We look for the pressure that gives Au4SnPbP4 (Amm2) a lattice parameter a of 11.203 Å, within 0.005 Å, using r2SCAN calculations in the unnamed plane-wave code. The available runs cover 0, 1, 2 and 4 GPa and nothing in between.

We start at 0 GPa and obtain 11.229 Å. The value so far is too high. Since pressure usually shortens the lattice parameters, the next setting to try is 2 GPa, which gives 11.178 Å. A straight line through the last two runs reaches the target at about 1.0 GPa. The nearest available setting is 1 GPa, which gives 11.202 Å. The value meets the target of 11.203 Å within the tolerance. The search is complete after three runs.